### Finding the biaxial strain in the (0001) plane that gives Ga6AsN5 (P31m) a prescribed minimum direct gap

Calculations with LDA in GPAW are used to determine the biaxial strain in the (0001) plane at which the minimum direct gap of Ga6AsN5 (P31m) equals 0.86 eV, within 0.01 eV. Before the values were computed, the structures were relaxed with PBE. The settings at which a calculation may be performed are restricted to -0.8, 0, +0.8 and +1.6 %.

A starting value of 0.81 eV is obtained at +0.8 %.

As the result lies too low and one run gives no direction, a second calculation is carried out at 0 %. It yields 0.86 eV.

The result agrees with the target within the tolerance, so the search is stopped after two runs.